# Finding the biaxial strain in the (0001) plane that gives MgZnSeS (P3m1) a chosen strain normal to the plane

My aim was to find the biaxial strain in the (0001) plane for which the strain normal to the plane of MgZnSeS (P3m1) comes to 0.7 % with an accuracy of 0.1 %. I did this with PBE in VASP. Runs were possible only at -2, -1, +1 and +2 %, so I had to choose from these values.

I started at -2 % and got 1.4 %.

The value so far was too high. Since a crystal that is stretched in a plane usually gets thinner across it, I moved to +1 %, which gave -0.7 %.

A straight line through the last two runs reaches the target at about -1.0 %. The nearest setting I could use was -1 %, and it gave 0.7 %.

Since this lies within the tolerance, I took it as the final result and stopped.